InAu4Sb (F-43m): adjusting pressure to reach a set density

The density of InAu4Sb (F-43m) should come to 14.27 g/cm³, within 0.04 g/cm³. The pressure that achieves this is sought with PBEsol in GPAW 26.7.0. At 0, 2, 4, 6 and 8 GPa a run is possible, and at no other setting.

Starting at 0 GPa yields 14.06 g/cm³. Current value: too low. It is known that pressure raises the density. Accordingly, 2 GPa comes next and gives 14.29 g/cm³. Close enough to 14.27 g/cm³. The search stops after two runs.